For WMoSe4 (single layer), the share of Se replaced by S is sought at which the lattice parameter a equals 3.212 Å to within 0.006 Å. Each run uses r2SCAN in VASP. Calculations are available only at 0, 37.5, 62.5, 75 and 100 %.

At 100 %, the first run yields 3.184 Å. The first run sat at the limit of the available settings and fell short of the target. The next run, with 75 %, gives 3.216 Å. With this result inside the tolerance, the search is complete after two runs. Interpolation between the runs places exactly 3.212 Å at about 78.1 %.